Which of 11 crystals that contain silver has a formation energy of -1.30 eV/atom, within 0.06 eV/atom? To find out, the formation energy is calculated with AM05 in SIESTA, one candidate at a time. What is known in advance is the mean atomic mass of each candidate, given in the following table.

| candidate | mean atomic mass (u) |
|---|---|
| In2CuAgSe4 (I-4) | 89.6 |
| LaAl3Ag (I4mm) | 65.5 |
| AgSbO3 (R-3c) | 55.5 |
| AgRu (P4/mmm) | 104.5 |
| Na3Ag2Cl5 (C2/m) | 46.2 |
| CuAgPdSn (Pmn2_1) | 99.1 |
| Al5AgS8 (F-43m) | 35.7 |
| Cu2AgGe (Heusler) | 76.9 |
| In2CuAgSe2S2 (P-4) | 77.9 |
| Al2CuAg2 (Immm) | 66.7 |
| Sr2AgO4 (I4/mmm) | 49.6 |

The search is guided by earlier results for crystals that contain silver, in which a higher mean atomic mass usually came with a higher formation energy.

The first candidate is In2CuAgSe2S2, with a formation energy of -0.39 eV/atom. The result lies above the target. We move to a crystal with a lower mean atomic mass, Na3Ag2Cl5 (46.2 u), and get -1.31 eV/atom. The value lies within the tolerance, which makes this crystal the answer to the search.